The task is to find the pressure giving LaYTi2O6 (P4/mmm) a density of 5.83 g/cm³, to within 0.01 g/cm³. Runs are done with MACE-MPA-0 in MACE. The available settings are limited to 0, 3, 6 and 9 GPa.

At 9 GPa, the first run gives 5.98 g/cm³. It is known that pressure raises the density. With the value too high, the next setting is 6 GPa, and it gives 5.91 g/cm³. A straight line through the last two runs reaches the target at about 2.6 GPa. The nearest available setting, 3 GPa, gives 5.83 g/cm³. This is within tolerance of the target, so the search ends.